### Effect of pressure on the band gap of PbTiO3 (P4mm), with a target value in view

Question: what pressure gives PbTiO3 (P4mm) a band gap of 1.472 eV, within 0.010 eV? The runs below use LDA as implemented in SIESTA. The settings I can compute are limited to 0, 5, 10 and 20 GPa.

Run one, at 0 GPa: 1.592 eV. My first run used the setting at one end of the range, and its result came out too high. That leaves only settings on one side, so I ran 5 GPa next, which gives 1.522 eV. The linear estimate from the last two runs is about 8.6 GPa. I run the closest setting, 10 GPa, and get 1.467 eV. This meets the target within the tolerance, which ends the search after three runs.